The aim was to find the biaxial strain in the (010) plane at which the density of Hf2MnAl2Mo (Amm2) reached 9.446 g/cm³, within 0.020 g/cm³. This was determined by calculations with PET-OMat-S in UPET. At no setting other than -1, 0, +1 and +2 % was a run possible.

The first run, at +2 %, gave 9.092 g/cm³.

The result up to this point was too low. Because stretching a crystal usually lowers its density, the setting was changed to +1 %. This gave 9.207 g/cm³.

A linear estimate from the last two runs gave about -1.1 %, and the calculation was therefore made at -1 %, the nearest setting, yielding 9.439 g/cm³.

The result lay within the tolerance around the target of 9.446 g/cm³, so no further run was made.